We search 14 crystals that contain sodium for a formation energy of -2.732 eV/atom, within 0.100 eV/atom. Each candidate is calculated in turn with MACE-MPA-0 in MACE 0.3.16.

Earlier calculations give the volume per atom for each candidate. These values are listed below.

| candidate | structure | volume per atom (Å³) |
|---|---|---|
| RbNaO2 | Pmmn | 18.4 |
| Cs4NaLi3Si2O8 | P1 | 17.5 |
| NaSbO3 | R-3 | 13.4 |
| NaLiLa2Ti4O12 | P1 | 11.8 |
| Ba3NaRu2O9 | P6_3/mmc | 15.1 |
| Na3Al2AgB2S8 | C2 | 19.6 |
| NaLaGe2O6 | I-42m | 11.1 |
| KNaPd4O6 | R3m | 16.6 |
| NaIn | C2/m | 27.6 |
| NaAuO2 | P-3m1 | 13.6 |
| NaCaSb | P4/nmm | 33.7 |
| Na2NbOsO6 | R-3 | 12.0 |
| Na2InSn | P6_3/mmc | 29.5 |
| Na2TaNbO6 | Pmm2 | 12.9 |

For crystals that contain sodium, a larger volume per atom mostly goes with a higher formation energy. The choice of candidate follows this. A first calculation on NaLiLa2Ti4O12 gives -3.199 eV/atom. The value is below the target, so we pick a larger volume per atom. Ba3NaRu2O9 has 15.1 Å³ and gives -1.996 eV/atom. The linear estimate for the volume per atom is about 13.1 Å³. Na2TaNbO6 comes closest among the remaining candidates, at 12.9 Å³. Result: -2.683 eV/atom. That is within the tolerance, so this crystal is the one sought. The search took three runs.